I searched 10 crystals of space group P2_1/c for one with a band gap of 1.8 eV, allowing 0.2 eV either way. The band gap of each candidate came from a separate PBE calculation in VASP.

The mean atomic mass of every candidate was known beforehand. Here it is:

| candidate | mean atomic mass (u) |
|---|---|
| ScAl2InO6 | 31 |
| GeTe2O6 | 47 |
| CoAgSb4 | 109 |
| IrWO4 | 73 |
| CoAgAs4 | 78 |
| MgSiO3 | 20 |
| HgP2 | 88 |
| Na2ZnTe2 | 73 |
| ZnGeN2 | 42 |
| CoAgBi4 | 167 |

For crystals of space group P2_1/c, earlier results suggest a trend: the mean atomic mass and the band gap tend to move in opposite directions, so those with a higher mean atomic mass mostly have a smaller band gap. This guides which one to pick.

Starting with CoAgAs4, the calculated band gap is 0.0 eV. The result is below the target. I therefore moved to a crystal with a lower mean atomic mass, namely ScAl2InO6 (31 u), which gives 1.9 eV. With 1.9 eV, ScAl2InO6 is close enough to 1.8 eV. That makes two runs altogether.